Among 10 crystals of two elements, we look for one with a Fermi velocity of 3.44 ×10⁵ m/s, within 0.09 ×10⁵ m/s, calculating each candidate separately with PBE in CP2K 2026.2. All geometries had been relaxed with rVV10 prior to the calculations reported here.

The candidates and their known values of the mean atomic mass are given below.

```
candidate          mean atomic mass (u)
IrTe2 (CdI2 type)                   149
VSe2 (P-3m1)                         70
NbS2 (CdI2 type)                     52
VS2 (CdI2 type)                      38
RhTe2 (CdI2 type)                   119
TiSe2 (P-3m1)                        69
CrS2 (CdI2 type)                     39
CrSe2 (P-3m1)                        70
CrTe2 (CdI2 type)                   102
NbSe2 (P-3m1)                        84
```

Within crystals of two elements, those with a higher mean atomic mass have mostly shown a higher Fermi velocity in earlier results, and this guides the search.

We start with CrTe2, which gives 5.38 ×10⁵ m/s. To bring the value down, the search moves to a lower mean atomic mass. With 38 u, VS2 is chosen, and it gives 3.22 ×10⁵ m/s. Next comes CrS2, whose mean atomic mass of 39 u is closest to the linear estimate of 45 u. Its result is 3.05 ×10⁵ m/s. The result for CrS2 moved away from the target, against the rule of thumb, so the mean atomic mass does not account for everything. The search goes on. To bring the value up, the search moves to a higher mean atomic mass. With 69 u, TiSe2 is chosen, and it gives 3.50 ×10⁵ m/s. This crystal is the one that was looked for, and the search ends here.